Among 11 crystals that contain gallium, we seek one whose formation energy is −0.29 eV/atom, to within 0.03 eV/atom. Runs in UPET with PET-MAD-S 1.6 give the formation energy candidate by candidate. The table lists the volume per atom of every candidate, taken from earlier calculations.

<table>
<tr><th>candidate</th><th>structure</th><th>volume per atom (Å³)</th></tr>
<tr><td>Ga6SbPS4</td><td>C2/m</td><td>18.70</td></tr>
<tr><td>Li2GaPt</td><td>F-43m</td><td>13.58</td></tr>
<tr><td>Ta2Ga3</td><td>P4/m</td><td>15.97</td></tr>
<tr><td>Ga4AsN3</td><td>Cm</td><td>13.84</td></tr>
<tr><td>AlGaAsN</td><td>Pmm2</td><td>16.05</td></tr>
<tr><td>GaAlN2</td><td>P4/mmm</td><td>8.81</td></tr>
<tr><td>GaInSbN</td><td>R3m</td><td>21.68</td></tr>
<tr><td>GaInN2</td><td>Ima2</td><td>13.41</td></tr>
<tr><td>YScTa2Ga4As4</td><td>C222</td><td>17.71</td></tr>
<tr><td>GaSn11</td><td>Cm</td><td>26.71</td></tr>
<tr><td>Mg3GaAs</td><td>Pm-3m</td><td>24.84</td></tr>
</table>

Earlier results on crystals that contain gallium guide the selection. Where the volume per atom is larger, the formation energy is mostly higher as well. The first calculation treats Ta2Ga3 and yields −0.21 eV/atom. That is too high, so the next candidate has a smaller volume per atom: Ga4AsN3, at 13.84 Å³. It gives −0.30 eV/atom. This crystal meets the target of −0.29 eV/atom. The search ends after two runs.